**Reaching a chosen pressure in MgO (rock salt) by adjusting volume per atom**

For MgO (rock salt), we search for the volume per atom that yields a pressure of 6.5 GPa, allowing a deviation of 0.5 GPa. Each trial is a calculation with BLYP in the unnamed plane-wave code. A run is possible at each of 9.364, 9.734, 9.754, 9.773 and 9.95 Å³, and these are the only settings we can use.

The search opens with a run at 9.754 Å³, and the result is 0.0 GPa.

The result up to this point is too low. It is known that a smaller volume means a higher pressure, so the setting has to be shifted accordingly, and with 9.364 Å³ the calculation gives 6.5 GPa.

This lies within the tolerance of the target, so the search ends here.